This entry searches 13 crystals that contain nitrogen for one with a transverse speed of sound of 3.848 km/s, within 0.040 km/s. Candidates are calculated one by one with PET-OMat-S in UPET.

Known mean atomic mass for each candidate:

\begin{tabular}{lrr}
\hline
candidate & structure & mean atomic mass (u) \\
\hline
Hf2VCN2 & Imm2 & 74.7 \\
ZrZnAl2N4 & Pm & 33.3 \\
ZrTiNbN3 & I4mm & 45.7 \\
TiCrN2 & Imma & 32.0 \\
YAl2GaN4 & P-42m & 33.6 \\
Sc6Al3GaIn2N12 & P-1 & 34.1 \\
HfNbCN & I4\_1md & 74.4 \\
Ta2W2CN3 & Imm2 & 98.0 \\
HfTiVN3 & Imm2 & 53.2 \\
YSc3AlN5 & R3m & 32.1 \\
YScIn2N4 & Fmmm & 52.4 \\
ScV2IN2 & P-6m2 & 50.3 \\
MgSnN2 & R-3m & 42.8 \\
\hline
\end{tabular}

For crystals that contain nitrogen, earlier results indicate that the transverse speed of sound is mostly lower where the mean atomic mass is higher. The search uses this to decide which candidate to try. First candidate: Sc6Al3GaIn2N12, with 4.686 km/s. Too high, so the search moves to a higher mean atomic mass. Hf2VCN2 has 74.7 u and gives 3.644 km/s. A straight line through the last two points meets the target near a mean atomic mass of 66.8 u. Among those left, HfNbCN is nearest with 74.4 u. Its result is 3.824 km/s. That matches 3.848 km/s. Search done after three runs.